## Tuning the mean nearest-neighbour distance of Co2Ru (CdI2 type) by share of Co replaced by Rh

The aim was to find the share of Co replaced by Rh at which Co2Ru (CdI2 type) attained a mean nearest-neighbour distance of 2.53 Å within 0.01 Å. Calculations were performed with PBEsol in VASP 6.6.1. Only the settings 0, 25, 50, 75 and 100 % were available for the calculations.

We started at 25 % and obtained 2.50 Å. The result fell short of the target. Since one run could not indicate the direction, a further run followed at 0 %, which gave 2.47 Å. Drawing a straight line through the last two points gave an estimate of about 50 %. The nearest available setting was 50 %, which gave 2.54 Å. The target of 2.53 Å was thus met within the tolerance, and no further runs were made.

The following table records every run described above, in chronological order.

```
share replaced (%),mean nearest-neighbour distance (Å)
25,2.50
0,2.47
50,2.54
```